### The band gap of CsRbICl (P4mm) as a function of biaxial strain in the (001) plane

For CsRbICl (P4mm), the band gap depends on the biaxial strain in the (001) plane. We look for the setting that gives 6.263 eV, within 0.005 eV, using G0W0@LDA in ABINIT. The crystal structures were relaxed beforehand with PBEsol, a different method from the one used for these values. Runs can only be made at -3.6, -2.4, -1.2 and 0 %.

The first run, at 0 %, gives 6.356 eV. The first setting tried was the outermost one available. The value it produced was too high. Only one direction is left open. The next run uses -2.4 % and returns 6.324 eV.

That step brought us closer but did not reach the target. We go on to -3.6 % and obtain 6.260 eV. At -3.6 % we obtain 6.260 eV, and the target is met. In total the search took three runs. For exactly 6.263 eV, interpolation between the runs suggests a setting of about -3.54 %.